Which of 11 crystals that contain antimony has an elastic constant C44 of 46.31 GPa, within 1.00 GPa? Candidates are calculated one after another with PET-OMAD-S in UPET. From previous calculations, the mean nearest-neighbour distance is available for each candidate. These values are given below.

\begin{tabular}{lrr}
\hline
candidate & structure & mean nearest-neighbour distance (Å) \\
\hline
Al4SbP2N & P-4m2 & 2.2546 \\
Bi4Sb3As & R3m & 2.9087 \\
AlB5Sb6 & P3m1 & 2.2926 \\
Bi4Sb & I4/mmm & 3.3230 \\
Al2InSb3 & I-4m2 & 2.6941 \\
Ga6InSb7 & R3m & 2.6561 \\
Sc6SnB2Sb & P4/mmm & 2.4827 \\
GaIn4SbAs4 & R3m & 2.6023 \\
GaB2Sb3 & P3m1 & 2.3244 \\
AlGa2Sb2As & P3m1 & 2.5519 \\
Al4SbAsP2 & I-42m & 2.4355 \\
\hline
\end{tabular}

The choice is guided by a trend seen in earlier results for crystals that contain antimony: as the mean nearest-neighbour distance rises, the elastic constant C44 mostly falls.

The search starts with Al4SbP2N, for which 49.33 GPa is obtained. This is too high, so a crystal with a larger mean nearest-neighbour distance is taken next: GaB2Sb3, with 2.3244 Å. It gives 32.51 GPa. The linear estimate based on the last two results is a mean nearest-neighbour distance of 2.2671 Å. AlB5Sb6, with 2.2926 Å, is the closest candidate left, and 45.76 GPa is obtained. With three runs made in total, this crystal is identified as the one sought.